Which of 12 crystals that contain nitrogen has an effective hole mass of 0.929 mₑ, within 0.030 mₑ? The effective hole mass is calculated with TASK in GPAW 26.7.0, one candidate at a time. Before these calculations, the structures were relaxed with a different method, PBEsol.

Earlier calculations give the band gap of each candidate. The table lists these values.

```
candidate  structure  band gap (eV)
AlN         wurtzite          5.784
GaN         wurtzite          3.142
BN          wurtzite          6.273
PtN2            Pa-3          1.628
NaCNO            R3m          7.366
InN         wurtzite          0.498
Ga2InN3        I-4m2          1.596
ScGa2N3        I-4m2          3.062
Ca3SbN         Pm-3m          1.404
Sc2AlN3       I4/mmm          1.041
ScGaN2          R-3m          2.258
GaAl3N4           Pm          4.978
```

The choice follows a trend seen in earlier results for crystals that contain nitrogen. Those with a larger band gap mostly have a larger effective hole mass.

The search begins with ScGa2N3, which gives an effective hole mass of 0.752 mₑ. This is too low. So a crystal with a larger band gap is next: GaN, with a band gap of 3.142 eV. It gives 0.463 mₑ. For GaN, the value moved away from the target, contrary to the rule of thumb. The band gap alone does not decide the result. We continue. Since the result is too low, GaAl3N4 comes next. Its band gap of 4.978 eV is larger. The calculation gives 0.701 mₑ. By a straight line through the last two results, the target needs a band gap of about 6.737 eV. We pick BN, whose band gap of 6.273 eV is closest. It gives 0.934 mₑ. The crystal matches the target within the tolerance. The search ends.